# Step by step: reaching a chosen mean nearest-neighbour distance in LiInO (P4/mmm) by changing the biaxial strain in the (110) plane

Here we search for the biaxial strain in the (110) plane that gives LiInO (P4/mmm) a mean nearest-neighbour distance of 2.135 Å, with a tolerance of 0.002 Å, by running PBEsol calculations in VASP. Runs are available at 0, +1.5, +3 and +4.5 % and at no other settings.

Our starting point is 0 %, which gives 2.150 Å. The value from the first run, made at the end of the range, is too high. The remaining settings all lie on one side, so +3 % comes next. It yields 2.125 Å. From a linear estimate through the last two runs we get about +1.8 %, so we run at the nearest available setting, +1.5 %. It gives 2.135 Å. This lies within the tolerance, so we are done.